The density of NbAs (I4_1md) as a function of the biaxial strain in the (100) plane

Calculations with VASP, using r2SCAN, are employed to determine the biaxial strain in the (100) plane at which the density of NbAs (I4_1md) equals 8.12 g/cm³ to within 0.02 g/cm³. Calculations are, however, available only at -2.4, -1.2, 0, +1.2 and +2.4 %, so the answer must be drawn from these settings alone.

A first calculation at +2.4 % produces 7.72 g/cm³. +1.2 % is the setting taken next. The reasoning is straightforward: the value is at present too low, and stretching a crystal usually lowers its density. At +1.2 % the calculation gives 7.83 g/cm³. A straight line through the last two runs reaches the target at about -2.0 %. The nearest available setting is -2.4 %, which gives 8.13 g/cm³. The target of 8.12 g/cm³ is thereby met to within the tolerance, and the search stops here.